# LiAlS2 (P-4m2): setting the mean nearest-neighbour distance by share of Al replaced by Ga

Goal: find the share of Al replaced by Ga at which LiAlS2 (P-4m2) has a mean nearest-neighbour distance of 2.3128 Å within 0.0020 Å, using PBE+D3(BJ) calculations in the unnamed plane-wave code. Sampling is restricted to 0, 33.3, 66.7 and 100 %, with nothing in between.

With 33.3 % as the starting point, the value is 2.3167 Å.

With the value above target and no direction yet known, a run at 100 % follows and yields 2.3467 Å.

Since the last step moved away from the target, the next run is at 0 % on the other side, giving 2.3121 Å.

The target of 2.3128 Å is met within the tolerance, and the search is complete after three runs.

Exactly 2.3128 Å would correspond, by interpolation, to about 5.1 %.